Finding the number of layers that gives BN (R3m) its target minimum direct gap

We want the number of layers at which the minimum direct gap of BN (R3m) comes to 4.54 eV, give or take 0.02 eV. Calculations with LDA in FLEUR should tell us. Structural relaxation was done separately and earlier, with rev-vdW-DF2. The choice is restricted to the settings we can actually run, which are 1, 2, 3 and 4 layers.

First up is 2 layers, giving 4.37 eV. Since the result is too low and a single run gives no direction, we add a run at 3 layers, which gives 4.22 eV. The last step went the wrong way, so the next run is on the other side, at 1 layer. It gives 4.54 eV. That result is within the tolerance, which wraps up the search after three runs.